## Selecting one of the crystals of space group Cm by effective hole mass

I looked among 11 crystals of space group Cm for an effective hole mass of 0.145 mₑ, within 0.020 mₑ. The effective hole mass was calculated for one candidate after another, with PBEsol in GPAW. The following table shows, for every candidate, the minimum direct gap known from earlier calculations.

| candidate | minimum direct gap (eV) |
|---|---|
| Zn3Cd3SeS5 | 1.227 |
| ZnCd3S4 | 1.194 |
| MgZnCd2O4 | 0.372 |
| Al2In3SbAs4 | 0.311 |
| Al2InP3 | 1.720 |
| Zn3HgS4 | 1.156 |
| MgTiO3 | 2.638 |
| Ga5AsP4 | 1.549 |
| AlGa2SbAs2 | 0.552 |
| Mg2ZnCdSeS3 | 1.979 |
| Zn5HgTe6 | 0.868 |

I relied on a trend seen in earlier results for crystals of space group Cm: where the minimum direct gap is larger, the effective hole mass is mostly larger as well.

For the first candidate, Al2InP3, the effective hole mass is 0.365 mₑ. Too high, so I looked for a smaller minimum direct gap and took Zn3Cd3SeS5 (1.227 eV). The result is 0.325 mₑ. The result lies above the target, so the next candidate was Zn5HgTe6, with a smaller minimum direct gap of 0.868 eV. Its result is 0.158 mₑ. This is the crystal sought, with a value that matches 0.145 mₑ within the tolerance.